Here is the question. At which pressure does the lattice parameter a of AlBN2 (P-6m2) reach 2.8679 Å, within 0.0008 Å? We answer it with PBE+D3(BJ) calculations in VASP. The catch is that runs exist for 0, 1.5, 3 and 4.5 GPa and for nothing in between.

The search begins at 3 GPa, which gives 2.8574 Å. The value came out too low. What we know is that pressure usually shortens the lattice parameters. So 0 GPa is the sensible next step. It gives 2.8683 Å. This is close enough to 2.8679 Å. We are done, after two runs. An interpolation between the runs puts exactly 2.8679 Å at roughly 0.11 GPa.